Which of the crystals of space group Fm-3m has the desired maximum atomic spin moment?

Which of 11 crystals of space group Fm-3m has a maximum atomic spin moment of 0.6 μB, within 0.1 μB? The maximum atomic spin moment is calculated with LDA in FLEUR, one candidate at a time. All structures entered the calculations already relaxed, the relaxation having been done with PBEsol.

The table below lists the candidates together with their density of states near the Fermi level, as obtained in earlier calculations.

| candidate | DOS within 0.2 eV of the Fermi level (states/eV per atom) |
|---|---|
| Fe2SnPbO6 | 0.41 |
| MnFePt6 | 0.91 |
| MnFePd6 | 0.88 |
| FeNi6Pt | 1.19 |
| MnFeNi6 | 0.93 |
| Ba2CaOsO6 | 0.69 |
| DyTl2CuCl6 | 1.78 |
| Rb3CeF6 | 0.55 |
| Ba2TaRuO6 | 0.40 |
| CeTl3F6 | 0.62 |
| Sr2CuSbO6 | 0.33 |

In crystals of space group Fm-3m, as earlier calculations show, a higher density of states near the Fermi level mostly coincides with a larger maximum atomic spin moment. The search takes this tendency as its guide.

1. For Sr2CuSbO6, the first crystal examined, the result is 0.0 μB.
2. With the value below the target, Rb3CeF6 is chosen for its higher density of states near the Fermi level of 0.55 states/eV per atom. Its result is 0.8 μB.
3. A linear estimate from the last two results gives a density of states near the Fermi level of about 0.49 states/eV per atom. Fe2SnPbO6 is nearest among those left. Its density of states near the Fermi level is 0.41 states/eV per atom, and it gives 2.4 μB.
4. The result for Fe2SnPbO6 moved away from the target, against the rule of thumb, so the density of states near the Fermi level is evidently not all that counts. The search continues. Since the value is too high, the next candidate should have a lower density of states near the Fermi level. Ba2TaRuO6, with 0.40 states/eV per atom, gives 0.6 μB.

That matches the target of 0.6 μB, so this crystal is the one being looked for.